**Finding the thickness of a film with (010) faces that gives CsRbSiI5Br (Imm2) a chosen minimum direct gap**

For CsRbSiI5Br (Imm2), which thickness of a film with (010) faces gives a minimum direct gap of 0.68 eV, within 0.03 eV? We answer this with calculations in VASP, using PBEsol. The choice of settings is limited to 4, 7.9, 11.9 and 15.9 Å, and no further values can be calculated.

Starting at 4 Å, we obtain 1.01 eV. With the first setting already at the limit of the range and its result too high, every remaining candidate lies on one side. Next in line is 11.9 Å, with a result of 0.34 eV. The target lies between the results at 4 Å and at 11.9 Å, so the next run is at 7.9 Å, between the two. It gives 0.68 eV. That is close enough to the target to count, and the search ends here.

Taken together, the runs form the table below, arranged in the order in which they were made.

```
thickness (Å),minimum direct gap (eV)
4,1.01
11.9,0.34
7.9,0.68
```